The aim here is to find the shear strain between [0001] and [1-100] at which the minimum direct gap of Al2AsP (R3m) equals 2.954 eV to within 0.010 eV. The calculations use HSE06@PBE as implemented in GPAW 26.7.0. The crystal structures used in these calculations had previously been relaxed with PBEsol. Calculations are available only at 0, +1.2, +2.4 and +3.6 %.

A first calculation at +3.6 % yields 2.760 eV. A value that is too low at the extreme setting of the range leaves only one direction open. The search continued with +1.2 % and obtained 2.950 eV. This lies within the tolerance, and the search ends after two runs.